### Matching a desired band gap across crystals that contain nitrogen

The question here is which of 10 crystals that contain nitrogen has a band gap of 3.01 eV, within 0.10 eV, with the band gap calculated for one candidate at a time at the PW91 level in GPAW 26.7.0. The structures had been optimised beforehand with PBE, a different method from that of the present calculations.

The table below gives the mean atomic mass of each candidate, which is known beforehand.

```
candidate   structure  mean atomic mass (u)
TaVN2            P3m1                 64.98
In2AsN            R3m                 79.64
Hf2Ta2CN3       P-6m2                 96.61
Ga2PN            P3m1                 46.11
Si2GeN4            Pm                 26.40
Si2GeSn3N8         Pm                 42.64
TaMoN             R3m                 96.97
Si3Ge3N8           Pm                 29.59
ZnGeN2         Pna2_1                 41.51
AlGaInN3           Cm                 42.26
```

Since earlier results for crystals that contain nitrogen show that those with a higher mean atomic mass mostly have a smaller band gap, the mean atomic mass of each candidate offered a guide to where its band gap would lie.

Beginning with In2AsN, one obtains a band gap of 0.00 eV.

Too low a result leads next to Si2GeN4, whose mean atomic mass of 26.40 u is lower, and the calculation gives 3.51 eV.

Joining the last two results by a straight line suggests a mean atomic mass near 33.98 u. The nearest remaining candidate is Si3Ge3N8, with 29.59 u, for which the result is 3.03 eV.

This value matches the target of 3.01 eV within the tolerance, so this crystal is the one sought.